## Screening crystals that contain antimony for a target bulk modulus

Goal: find one of 16 crystals that contain antimony with a bulk modulus of 61 GPa, within 1 GPa. Candidates are calculated one by one with PET-MAD-S 1.6 in UPET 0.3.1.

Below is the formation energy for each candidate. These values come from earlier calculations.

| candidate | formation energy (eV/atom) |
|---|---|
| Ga2InSb2As (Cm) | -0.27 |
| Ga2In4Sb3As3 (Cm) | -0.27 |
| Al2GaInSb2As2 (Pmm2) | -0.34 |
| AlGaSbAs (Cm) | -0.35 |
| InAu2Sb (P-6m2) | -0.15 |
| Al12SbAsP10 (Amm2) | -0.66 |
| AlGa3Sb3P (Pmm2) | -0.29 |
| Al6SbAsP4 (Cm) | -0.60 |
| Al3GaSb2AsP (Pm) | -0.39 |
| Sb2Te2S (P2_1/m) | -0.15 |
| Al2GaInSbAsP2 (Pm) | -0.40 |
| Al8Sb4AsP3 (I-4m2) | -0.41 |
| Al3InSb2As2 (Pmm2) | -0.36 |
| In3SbAsP (Cm) | -0.31 |
| InB2Sb2As (I-4m2) | 0.23 |
| AlGaIn2SbAs3 (Pmm2) | -0.38 |

Among crystals that contain antimony, a higher formation energy mostly goes with a lower bulk modulus. Earlier results show this, and the search uses it. The first candidate is Sb2Te2S. Its bulk modulus comes out as 20 GPa. This is too low. So a crystal with a lower formation energy is next: Al12SbAsP10, with -0.66 eV/atom. It gives 75 GPa. A straight line through the last two results puts the target at a formation energy of about -0.53 eV/atom. Among those left, Al6SbAsP4 comes nearest (-0.60 eV/atom). It gives 70 GPa. Linear estimate: a formation energy of about -0.49 eV/atom. Nearest remaining candidate: Al8Sb4AsP3 (-0.41 eV/atom). Result: 62 GPa. This crystal is the match. The search took four runs.